## Screening crystals that contain sulfur for a target band gap

Which of 9 crystals that contain sulfur has a band gap of 0.9 eV, within 0.1 eV? I calculate the band gap candidate by candidate with TASK in GPAW 26.7.0. All structures used here had first been relaxed with PBEsol.

Known beforehand is the mean atomic mass of each candidate, as listed here:

\begin{tabular}{lr}
\hline
candidate & mean atomic mass (u) \\
\hline
Zn4Te2SeS (Amm2) & 78.5 \\
MgCd2SeS2 (Imm2) & 65.4 \\
CdHgTeS (P3m1) & 118.2 \\
Al2CdS4 (I-4) & 42.1 \\
ZnS (P6\_3mc) & 48.7 \\
FeSeS (P2/m) & 55.6 \\
MgCdSeS (P3m1) & 61.9 \\
ZnCdHgS3 (P3m1) & 79.1 \\
Cd2Hg2SeS3 (P3m1) & 100.1 \\
\hline
\end{tabular}

For crystals that contain sulfur, earlier results show the mean atomic mass and the band gap mostly moving in opposite directions: a higher mean atomic mass, a smaller band gap. I choose the candidates with this in mind.

1. For the first candidate, MgCdSeS, the result is 3.3 eV.
2. The value is above the target. I move to Cd2Hg2SeS3, whose mean atomic mass is higher (100.1 u), and obtain 0.9 eV.

The result is close enough to 0.9 eV, so this crystal is my answer.